The task is to find a minimum direct gap of 4.06 eV, within 0.20 eV, among 13 crystals that contain silicon. Candidates are calculated one at a time using r2SCAN in GPAW. For each candidate, the formation energy is known from earlier calculations and is shown below.

```
candidate,structure,formation energy (eV/atom)
RuSi,P2_13,-0.64
TiSi2O6,C222,-2.99
NbSi2BiO8,I-4m2,-2.45
SiO2,P3_121,-2.94
SiGeO4,P2/c,-2.26
ZrHfSi2O8,Imm2,-3.09
Si2Sn,Imm2,0.12
Hf3SiO8,Immm,-3.41
Si14GeSn,P-42m,0.04
CdCu2SiTe4,I-42m,-0.24
HfSiO4,Fmmm,-3.10
TaCoSi,half-Heusler,-0.62
SiSn,P-6m2,0.13
```

For crystals that contain silicon, earlier results link a higher formation energy to a smaller minimum direct gap in most cases. Candidates are picked with this in mind.

Starting with SiSn, we obtain 0.40 eV. This is too low, so the next candidate has a lower formation energy: SiGeO4, with −2.26 eV/atom. It gives 4.16 eV. With this, the crystal that was looked for is found.